### Finding the biaxial strain in the (001) plane that gives Al2GaSb2As (Imm2) the wanted minimum direct gap

To find out at which biaxial strain in the (001) plane the minimum direct gap of Al2GaSb2As (Imm2) equals 0.406 eV within 0.003 eV, a series of PW91 runs was made in VASP 6.6.1. Runs exist for 0, +0.5, +1 and +1.5 % and for no other settings.

Starting at +1 %, we get 0.398 eV. That is too low, and one run doesn't show which way to go, so a second run follows at 0 %. It gives 0.426 eV. Going by a straight line through the last two runs, the target should be at about +0.71 %. Running at the nearest setting, +0.5 %, gives 0.412 eV. The search ends without a match. The target of 0.406 eV falls between the results for +0.5 % and +1 %, two neighbouring settings, and neither comes close enough. The nearest is +0.5 % at 0.412 eV, and a linear estimate puts the target at about +0.71 %.